This section reports on a search among 10 crystals of space group P2_1/c for one with a formation energy of -1.414 eV/atom, with a tolerance of 0.100 eV/atom. Each candidate is calculated in turn with MACE-MPA-0 in MACE 0.3.16. Earlier calculations provide the mean nearest-neighbour distance for every candidate, as set out in the following table.

```
candidate	mean nearest-neighbour distance (Å)
Bi2O3	2.19
K2SnI6	3.08
La2ScAlO6	2.05
ScAl2InO6	1.85
LiLa2TaO6	2.10
TaSN	2.26
TiO2	1.92
ZrO2	2.11
HfO2	2.08
CoSb2	2.54
```

For crystals of space group P2_1/c, a larger mean nearest-neighbour distance has mostly been accompanied by a higher formation energy in earlier results. This relation is used to direct the search.

The first candidate is HfO2, whose formation energy comes out as -3.734 eV/atom. As the value is too low, the search moved to a larger mean nearest-neighbour distance, taking CoSb2 (2.54 Å). The outcome was -0.183 eV/atom. A straight line through the last two results places the target at a mean nearest-neighbour distance of about 2.38 Å. Of the remaining candidates, TaSN comes nearest, at 2.26 Å, and it gave -0.891 eV/atom. The last result is too high, so a crystal with a smaller mean nearest-neighbour distance was taken next: ZrO2, with a mean nearest-neighbour distance of 2.11 Å. It gave -3.527 eV/atom. From a linear estimate through the last two points, a mean nearest-neighbour distance of about 2.23 Å is expected to meet the target. Bi2O3, with 2.19 Å, lies closest, and it gave -1.392 eV/atom. This crystal meets the requirement, and the search is accordingly closed.